## Screening of crystals of three elements for band gap

The search seeks, among 9 crystals of three elements, one with a band gap of 0.8 eV to within 0.2 eV, calculating each candidate in turn with G0W0@PBEsol in VASP 6.6.1. Structures had previously been relaxed with PBE. The table lists the known mean atomic mass of every candidate.

```
candidate  structure  mean atomic mass (u)
HfGeN2          R-3m                 69.78
B4P3N          P-43m                 18.77
Zn3SeS2         P3m1                 56.54
AlB3N4         P-43m                 14.43
GaIn3O6           R3                 51.02
GaIn3S6           R3                 60.65
Be4Se3S        P-43m                 38.13
ZrSiO4         F-43m                 30.55
InBN2           P3m1                 38.41
```

For crystals of three elements, earlier results indicate that the band gap mostly falls as the mean atomic mass rises: a higher mean atomic mass usually means a smaller band gap. This informs the selection. The first candidate, GaIn3O6, gives a band gap of 2.2 eV. To lower the result, GaIn3S6, with a higher mean atomic mass of 60.65 u, is calculated next: 0.7 eV. This crystal is therefore the one sought, and the search ends.